Screening of crystals of space group P3m1 for a target bulk modulus

Which of 8 crystals of space group P3m1 has a bulk modulus of 50.24 GPa within 1.00 GPa? Candidates are calculated one after the other with Stillinger-Weber in LAMMPS.

Values of volume per atom for each candidate, from earlier calculations, are listed below.

```
candidate   volume per atom (Å³)
Hg4TeSe3                   29.46
Hg6Se5S                    27.60
ZnCd2HgS4                  23.51
Zn6TeSe5                   23.84
Zn3CdTe4                   29.69
ZnCd2HgSe4                 26.42
Hg4TeSe2S                  28.58
ZnCd2HgTe4                 32.36
```

Earlier results show that bulk moduli of crystals of space group P3m1 mostly fall as their volumes per atom rise. The choice of candidates follows this.

1. The search starts with Zn6TeSe5, which gives 73.20 GPa.
2. Above target. Next is Zn3CdTe4, with a larger volume per atom (29.69 Å³). Result: 50.11 GPa.

This is the required crystal. The search is complete after two runs.